Adjustment of strain along [001] under uniaxial stress to reach a target volume per atom in BaLiGaP2 (I-4m2)

To establish the strain along [001] under uniaxial stress that gives BaLiGaP2 (I-4m2) a volume per atom of 20.84 Å³, within 0.02 Å³, a series of PBE+D3 calculations is run in GPAW. Calculations are available only at -2, -1, 0, +1 and +2 %.

A first calculation at 0 % yields 21.07 Å³. So far the result is too high. It is known that stretching a crystal usually gives it more volume. The search therefore moves to -2 %, and the result there is 20.84 Å³. The value is thus close enough to the target of 20.84 Å³, and the search concludes.